The minimum direct gap of LiCl (rock salt) was to be brought to 8.77 eV, within 0.02 eV, by choice of the biaxial strain in the (111) plane. The runs used G0W0@LDA in ABINIT. The crystal structures had been relaxed with PBEsol beforehand. Runs were possible only at the following settings: 0, +1, +2 and +3 %.

The run at 0 % came first and gave 9.22 eV. With the first run already at the end of the available settings and its result too high, only one side was left to search. The run at +1 % followed and gave 9.07 eV.

A straight line through the last two runs reached the target at about +3.0 %. The nearest setting available, +3 %, gave 8.78 eV. With this the target was reached within the tolerance. The search took three runs in total.